The task is to find the biaxial strain in the (010) plane at which SiGe5N8 (Pm) has a minimum direct gap of 2.22 eV, to within 0.03 eV. The minimum direct gap is calculated with PBEsol in GPAW 26.7.0. Runs are possible at -0.75, 0, +0.75 and +1.5 % and at no other setting.

The first run, at +1.5 %, gives 2.02 eV. Next comes +0.75 %, which gives 2.21 eV. It is chosen because the first run, made at the extreme setting, gave a value that was too low, so only settings on the opposite side are left to try. No more runs are needed, since this result is within the tolerance of the target.